# The pressure at which Mg5ZnO6 (Cmmm) reaches a target density

The question is which pressure gives Mg5ZnO6 (Cmmm) a density of 4.25 g/cm³, within 0.01 g/cm³. It is answered by calculations with rigid-ion Morse, carried out in LAMMPS. Calculations are available only at the following settings: 0, 2.5, 5 and 7.5 GPa.

Starting at 0 GPa, the result is 4.14 g/cm³.

It is known that pressure raises the density. With the current value too low, the next run therefore uses 2.5 GPa and returns 4.20 g/cm³.

On a straight line through the two latest runs, the target falls at about 4.6 GPa. At 5 GPa, the nearest setting, the value is 4.26 g/cm³.

That is close enough to 4.25 g/cm³, and no further runs are made. In total three runs were needed.

The table below lists every run described above, in the order in which it was carried out.

```
pressure (GPa)  density (g/cm³)
0                          4.14
2.5                        4.20
5                          4.26
```